The question addressed is at which pressure the density of Cu3Pd (P4/mmm) comes to 10.437 g/cm³, within 0.010 g/cm³. It is answered with MEAM calculations in LAMMPS 22 Jul 2025. Calculations can be carried out at 0, 1.5, 3 and 4.5 GPa and at no other settings.

A first run is made at 0 GPa and gives 10.249 g/cm³.

Because pressure raises the density, and the value so far is too low, the search was moved to 1.5 GPa. A value of 10.344 g/cm³ was found.

From a straight line through the two most recent results, the target is expected near 3.0 GPa. At 3 GPa, the closest available setting, 10.435 g/cm³ is obtained.

This is within the tolerance, and the search ends after three runs.